## Searching among point defects in crystals that contain germanium for a given substitution energy

Which of 15 point defects in crystals that contain germanium has a substitution energy of 3.2 eV, to within 0.1 eV? We calculate the substitution energy with PET-OMat-S in UPET, one candidate at a time. We start from values of change in volume per atom that were already calculated for every candidate:

```
candidate  crystal structure                      defect  change in volume (%)
Si5Ge3                 P-43m  As-doped, cell of 64 atoms                 0.233
SiGeN2O                   Cm  Al-doped, cell of 30 atoms                 1.941
W4Si5Ge3                Amm2  As-doped, cell of 24 atoms                 0.185
Si6GeC5                 Pmm2  In-doped, cell of 48 atoms                 2.124
Si5Ge                   Imm2  Ga-doped, cell of 30 atoms                 0.748
Ge3Sn                   P3m1  Ga-doped, cell of 36 atoms                -0.128
ScFeGe                 P-62m  Ru-doped, cell of 27 atoms                 0.273
Cu2GeSe3                Imm2  In-doped, cell of 30 atoms                 1.071
Be2SiGeP4                I-4  Sn-doped, cell of 32 atoms                 2.438
SiGeO4                C222_1  In-doped, cell of 24 atoms                 6.198
Si4GeC3                P-43m  Sb-doped, cell of 32 atoms                 2.567
FeGe                   P2_13  Co-doped, cell of 32 atoms                -0.110
Zr2Ge2PCl               P4mm  As-doped, cell of 24 atoms                 0.234
Pd6Si2Ge                  P3  Bi-doped, cell of 27 atoms                 3.678
Si3GeO8                 Cmmm  Bi-doped, cell of 24 atoms                23.648
```

A useful guide comes from earlier results for point defects in crystals that contain germanium. Those with a larger change in volume per atom mostly have a higher substitution energy, so we pick candidates with this in mind.

First we calculate As-doped Zr2Ge2PCl and find -0.2 eV.

The value lies below the target. Moving to a larger change in volume per atom, we calculate In-doped SiGeO4, whose change in volume per atom is 6.198 %, and get 3.2 eV.

That is close enough to the target of 3.2 eV, so this crystal is our answer.